## Effect of share of In replaced by Al on the lattice parameter a of Ga2In6Te3Se5 (Pm)

Goal: find the share of In replaced by Al at which Ga2In6Te3Se5 (Pm) has a lattice parameter a of 6.8101 Å, within 0.0200 Å. We use r2SCAN+D3(BJ) calculations in VASP 6.6.1. The data set covers 0, 16.7, 66.7, 83.3 and 100 % and no other settings.

The first run, at 83.3 %, gives 6.7687 Å. This is below the target, and the direction is not yet known. The next run is at 66.7 % and gives 6.8116 Å.

The result is within the tolerance, so no further run is needed. The runs can be interpolated. This puts exactly 6.8101 Å at about 67.3 %.